We look for a crystal among 10 crystals that contain nitrogen with a shear modulus of 114.38 GPa. A deviation of up to 3.00 GPa is accepted. Each candidate is calculated separately with MACE at the MACE-MPA-0 level.

Earlier calculations give the volume per atom of each candidate. The table below lists them.

```json
[
  {"candidate": "TaNb3N4 (P3m1)", "volume per atom (Å³)": 12.870},
  {"candidate": "ZrNb5CN5 (P4mm)", "volume per atom (Å³)": 11.356},
  {"candidate": "Zr2Si3GeN8 (C2/m)", "volume per atom (Å³)": 10.687},
  {"candidate": "Mo2N (P-31m)", "volume per atom (Å³)": 12.399},
  {"candidate": "Ga3InN4 (Cm)", "volume per atom (Å³)": 12.635},
  {"candidate": "Hf3VN4 (Pm-3m)", "volume per atom (Å³)": 11.141},
  {"candidate": "ScZn2PN4 (I-4)", "volume per atom (Å³)": 11.567},
  {"candidate": "Li5HfAs2N (P4/mmm)", "volume per atom (Å³)": 14.658},
  {"candidate": "La3Sn2N3O4 (Immm)", "volume per atom (Å³)": 14.783},
  {"candidate": "Sr3PN (Pm-3m)", "volume per atom (Å³)": 26.191}
]
```

The choice is guided by earlier results for crystals that contain nitrogen. They show that a larger volume per atom mostly comes with a lower shear modulus. The first candidate is Ga3InN4. Its shear modulus comes out as 84.06 GPa. Too low. We move to a smaller volume per atom and try Zr2Si3GeN8 (10.687 Å³). The result is 113.59 GPa. This crystal meets the target of 114.38 GPa within the tolerance. We stop here, after two runs.